The target is a volume per atom of 18.73 Å³ for Ta (bcc), within 0.01 Å³. The setting to vary is the biaxial strain in the (001) plane. Each run uses RPBE in SIESTA. The search is limited to the settings 0, +0.5, +1 and +1.5 %.

The search begins at 0 %. This gives 18.60 Å³. The value so far is too low. We know that stretching a crystal usually gives it more volume. The next setting is therefore +1 %. It gives 18.73 Å³. This is close enough. The search is complete after two runs.